Which of 16 films that contain oxygen has an electron affinity of 1.87 eV, within 0.20 eV? The electron affinity is calculated for one candidate at a time with PBE+D3(BJ) in VASP. Structure relaxation was done separately, with PBEsol, before these calculations. Previously calculated band gap for each candidate:

```
candidate      crystal structure    film  band gap (eV)
SiGeN2O(100)                P2_1   9.6 Å           2.82
GeSnO4(001)               P2_1/c   9.8 Å           0.87
CO2(0001)                 P3_121   4.6 Å           5.48
Si2N2O(010)               Cmc2_1  11.0 Å           3.15
AlPO4(100)                   I-4  10.1 Å           3.91
KClO4(001)                  Pnma   3.6 Å           5.53
LaAgO2(11-20)               R-3m   5.7 Å           2.15
Cd2SnO4(010)                Pbam   5.0 Å           0.95
Mg4CdO5(010)                Immm   8.7 Å           2.21
SiGeO4(010)                 Cmmm   9.2 Å           1.94
BeO(001)                P4_2/mnm  12.1 Å           5.52
Ag2O(111)                  Pn-3m   8.1 Å           0.57
ZnO(001)               rock salt   6.4 Å           0.76
SnO2(001)                 rutile   4.8 Å           0.50
AlInO3(10-10)           P6_3/mmc   8.5 Å           1.43
SnSiO4(010)                 Cmmm  12.9 Å           1.54
```

For films that contain oxygen, previous results link a larger band gap to a smaller electron affinity in most cases, which informs the next choice.

The first candidate is AlInO3(10-10), with a calculated electron affinity of 4.29 eV.

To bring the value down, AlPO4(100) is taken next, with a larger band gap of 3.91 eV. It gives 4.50 eV.

Contrary to the rule of thumb, AlPO4(100) is further from the target than the previous candidate. The band gap is not the only factor. Since the value is above the target, a candidate with a larger band gap follows: KClO4(001), at 5.53 eV. Result: 1.79 eV.

It matches the target of 1.87 eV. Search complete after three runs.